## Searching crystals of three elements for a crystal with a wanted elastic constant C33

Among 17 crystals of three elements, we look for an elastic constant C33 of 95.3 GPa, allowing 20.0 GPa. Candidates are calculated one after another with MACE-MPA-0 in MACE. We start from the mean nearest-neighbour distance of the candidates, as found in earlier calculations.

| candidate | structure | mean nearest-neighbour distance (Å) |
|---|---|---|
| Hf2Al3Ir | R-3m | 2.73 |
| MnFe2Co9 | P4/mmm | 2.51 |
| HfVC | P3m1 | 2.14 |
| Ir2Si2Ge | I4/mmm | 2.50 |
| Al2PN | R3m | 2.03 |
| MgCd4S5 | R3m | 2.54 |
| Ti2AlCo | P4/mmm | 2.68 |
| BaAu4Sb2 | R-3m | 2.86 |
| Lu3Sb2S | P-3m1 | 2.90 |
| ScCrO3 | R32 | 2.05 |
| HfMoC | P3m1 | 2.18 |
| TiRu2W | P4/mmm | 2.64 |
| TaCrC2 | R-3m | 2.11 |
| MgZrBi2 | R-3m | 3.02 |
| Ca3TiO5 | I4/mcm | 2.09 |
| Co3Ni2Ru | P3m1 | 2.48 |
| PrPd2Sb2 | I4/mmm | 2.82 |

In earlier results for crystals of three elements, candidates with a larger mean nearest-neighbour distance were mostly those with a lower elastic constant C33. This informs which one we try next. The first candidate is Hf2Al3Ir, with an elastic constant C33 of 268.7 GPa. To bring the value down, the search moves to a larger mean nearest-neighbour distance and takes MgZrBi2 (3.02 Å), which gives 60.4 GPa. A straight line through the last two results puts the target at a mean nearest-neighbour distance of about 2.97 Å. The closest remaining candidate is Lu3Sb2S (2.90 Å), which gives 112.8 GPa. With this result the crystal meets the target of 95.3 GPa, and we stop after three runs.